Goal of this workflow: among 11 crystals of space group P31m, find one whose estimated Vickers hardness is within 1 GPa of 6 GPa. The candidates are calculated one at a time in VASP at the PBEsol level. The table below lists the volume per atom of each candidate, taken from earlier calculations.

```
candidate      volume per atom (Å³)
Ga6AsN5                       12.83
AlIn2Si3C3N3                  11.79
Al5InP6                       21.18
AlGa2B3N6                      8.43
AlGa2In3Sb6                   31.69
AlGa3In2N6                    12.47
Al5GaN6                       10.61
B6Sb5P                        16.65
GeSn5C6                       15.17
Al5GaP2N4                     13.43
Al3Ga3SbAs3P2                 22.75
```

Among crystals of space group P31m, a larger volume per atom has mostly gone with a lower estimated Vickers hardness in earlier results, and the search uses this to choose candidates.

1. To begin, we calculate AlGa2B3N6 and obtain 21 GPa.
2. Too high, so we pick a candidate with a larger volume per atom. AlGa2In3Sb6 has 31.69 Å³ and gives 4 GPa.
3. We need to go up, so we try Al3Ga3SbAs3P2, whose volume per atom of 22.75 Å³ is smaller. The calculation gives 6 GPa.

This is the crystal we were looking for, and the search ends here.